**Finding a crystal of the required effective hole mass among crystals of three elements**

Which of these 13 crystals of three elements comes to an effective hole mass of 1.1 mₑ within 0.1 mₑ? Candidates are taken one at a time, with PBE+D3(BJ) calculations in GPAW.

Values of band gap already calculated for the candidates:

```
candidate  structure  band gap (eV)
ZrHf2S6        P-3m1           0.74
ZrSn4S10       P-3m1           0.92
MgSn5O6         P4mm           0.46
Hf5Se2S8       P-3m1           0.42
MgHgI4         P-4m2           1.80
W3SeS5            Cm           0.88
Cs3HI2        P4/mmm           3.02
Hf2SnS6        P-3m1           0.90
BaLiBi         P-62m           0.50
AlAuCl4         C2/m           1.49
NbS2Cl2         C2/m           1.32
CdPbO2        P2_1/m           0.88
W4SeS7            Pm           0.85
```

The choice is steered by earlier results for crystals of three elements, in which band gap and effective hole mass mostly rise together, a larger band gap going with a larger effective hole mass.

Starting with BaLiBi: 0.2 mₑ. Since that is too low, AlAuCl4 is run next for its larger band gap (1.49 eV). It gives 2.7 mₑ. A straight line through the last two results puts the target at a band gap of about 0.86 eV. Of those left, W4SeS7 (0.85 eV) is nearest, and it gives 0.7 mₑ. The last two results, joined by a straight line, point to a band gap of about 0.98 eV. Running ZrSn4S10 (0.92 eV), the nearest remaining, gives 1.0 mₑ. This is the crystal we were looking for, so the search stops here.